Goal: find the share of S replaced by Se at which the volume per atom of Sb2As2Te3S3 (C2/m) reaches 26.31 Å³, within 0.07 Å³. Calculated with PBE+D3(BJ) in the unnamed plane-wave code. The available settings are 0, 33.3, 66.7, 83.3 and 100 %. Nothing in between can be run.

First calculation at 66.7 % gives 26.49 Å³. Over the target. A second setting is needed, 100 %. Result is 26.95 Å³. Wrong way. Tried the other side, at 0 %: 25.63 Å³. Results at 0 % and 66.7 % bracket the target. Tried 33.3 %. Got 26.27 Å³. This is within the tolerance of the target. The search ends.